Which of 14 crystals that contain iron has a maximum zone-centre phonon frequency without LO shift of 297.6 cm⁻¹, within 4.0 cm⁻¹? We calculate the maximum zone-centre phonon frequency without LO shift with MACE-MPA-0 in MACE, one candidate at a time. Earlier calculations give the mean nearest-neighbour distance of each candidate. Here they are.

| candidate | mean nearest-neighbour distance (Å) |
|---|---|
| Fe3Co3Pt2 (Pmmm) | 2.595 |
| FeCoPd2 (Cm) | 2.551 |
| TiFeP (half-Heusler) | 2.375 |
| FeCo3Ni3Pd (P4mm) | 2.512 |
| MnFe2Si (Heusler) | 2.416 |
| La2CrFeO6 (R-3) | 2.099 |
| MnFe5 (P-3m1) | 2.458 |
| FeNi4Au2 (R-3m) | 2.556 |
| Fe4Co3 (R-3m) | 2.522 |
| FeNiSb (P-62m) | 2.541 |
| Fe4Ni (I4/m) | 2.471 |
| FeAuPd6 (P4/mmm) | 2.745 |
| LaFe2As2 (I4/mmm) | 2.495 |
| TiFe2C (Heusler) | 2.305 |

Earlier results for crystals that contain iron show that those with a larger mean nearest-neighbour distance mostly have a lower maximum zone-centre phonon frequency without LO shift. We use this to guide the choice.

Our first calculation is for MnFe5. It gives 179.0 cm⁻¹.

The result is too low. We move to a smaller mean nearest-neighbour distance and take TiFe2C (2.305 Å). It gives 296.1 cm⁻¹.

It meets the target within the tolerance. We have found our crystal.